### Biaxial strain in the (001) plane required for a target mean nearest-neighbour distance in ScAlN2 (I4_1/amd)

The question considered is which biaxial strain in the (001) plane brings the mean nearest-neighbour distance of ScAlN2 (I4_1/amd) to 2.0328 Å, with a tolerance of 0.0010 Å. It is answered by PBEsol calculations in GPAW 26.7.0. Results exist for the settings -0.8, 0, +0.8 and +1.6 % only. Intermediate settings were not computed.

Starting at 0 %, the value obtained is 2.0418 Å.

The value is higher than required. A second run, at +1.6 %, is needed to see which way it changes, and it gives 2.0233 Å.

A straight line through the last two runs reaches the target at about +0.78 %. The nearest available setting is +0.8 %, which gives 2.0330 Å.

The result is close enough to 2.0328 Å, so no further runs are needed. The search took three runs.